Among 13 crystals that contain zirconium, we look for one with an elastic constant C12 of 179 GPa, to within 6 GPa. Each candidate is calculated in turn, with PET-MAD-S 1.6 in UPET 0.3.1.

Earlier calculations give us the volume per atom of every candidate, listed below.

```
candidate   structure  volume per atom (Å³)
ZrHf3Nb2N6       P3m1                 11.48
ZrWMo4N6         P3m1                 10.37
Zr2Ta            P3m1                 21.07
ZrGe2N4           R3m                 11.27
Zr2GaSb3        P-4m2                 22.70
ZrTiN2         P4/mmm                 11.00
Zr3C2        P6_3/mmc                 16.04
Zr2Rh2BiSb        R3m                 21.33
Zr2TiIn        P4/mmm                 21.36
ZrTa5CN5         P3m1                 10.93
Zr2V2C3N         R-3m                 10.87
Ba3ZrSn2O9      P-3m1                 14.36
ZrSiO          P4/nmm                 13.27
```

Earlier results for crystals that contain zirconium show that those with a larger volume per atom mostly have a lower elastic constant C12. We use this to guide the choice.

First up is ZrHf3Nb2N6, with an elastic constant C12 of 134 GPa.

The value is too low. Going to a smaller volume per atom, the next candidate is ZrWMo4N6 at 10.37 Å³, giving 189 GPa.

The last two results, joined by a straight line, suggest a volume per atom of about 10.57 Å³. Nearest among the rest is Zr2V2C3N with 10.87 Å³, and it comes out at 320 GPa.

Zr2V2C3N does not follow the rule of thumb, as its result lies further from the target. So the volume per atom alone does not settle it, and we continue. Since the result is above the target, we pick ZrGe2N4, with a larger volume per atom of 11.27 Å³. Result: 160 GPa.

Below the target, so we choose ZrTa5CN5, whose volume per atom of 10.93 Å³ is smaller, and obtain 181 GPa.

This crystal meets the target, and we stop after five runs.